This entry tracks a search for the biaxial strain in the plane normal to [001] that brings the shortest interatomic distance of AlN (zinc blende) to 1.892 Å, within 0.001 Å, using LDA calculations in the unnamed plane-wave code. Bear in mind that we can only look at -2.5, -2, -1.5, -1, -0.5, 0, +0.5, +1, +1.5, +2 and +3 %, since those are the settings for which runs can be done here.

Starting from +3 %, the first result is 1.896 Å.

The value so far is too high. Since stretching a crystal usually moves its atoms apart, the next setting to try is +1.5 %, which gives 1.888 Å.

From the last two runs, a linear estimate places the target at about +2.25 %. At +2 %, the closest available setting, the result is 1.891 Å.

The search is finished: the result lies within the tolerance, reached in three runs.